There are 14 crystals of three elements to choose from. The target is an effective hole mass of 1.25 mₑ, with a tolerance of 0.07 mₑ. The candidates are calculated one after another with rev-vdW-DF2 in VASP 6.6.1. The structures used here come from an earlier relaxation with PBEsol.

Earlier calculations provide the minimum direct gap of all candidates. These values are listed below.

| candidate | minimum direct gap (eV) |
|---|---|
| KAsO2 (R-3m) | 1.79 |
| Ga3AlAs4 (I-42m) | 0.66 |
| KBiO2 (R-3m) | 1.73 |
| NbVO5 (Cm) | 1.94 |
| Si3Ge3N8 (Pm) | 3.20 |
| ZnPbSe2 (R3m) | 1.35 |
| ZnPbTe2 (R3m) | 1.44 |
| ScIn5N6 (Cm) | 0.47 |
| ZnPbS2 (R3m) | 1.56 |
| ScInN2 (Pmmn) | 1.96 |
| Al2GaN3 (I4/mmm) | 3.46 |
| Ga2CS (R3m) | 1.09 |
| YNbO4 (C2/c) | 3.77 |
| Si3GeO8 (Immm) | 3.90 |

Earlier results for crystals of three elements show a trend. Those with a larger minimum direct gap mostly have a larger effective hole mass. We use this to guide the choice.

1. For the first run, I chose Al2GaN3. Its calculated effective hole mass is 0.75 mₑ.
2. The last result is below the target. So I looked for a larger minimum direct gap. Si3GeO8 has a minimum direct gap of 3.90 eV and gives 1.27 mₑ.

This crystal meets the target. No further candidates need to be checked.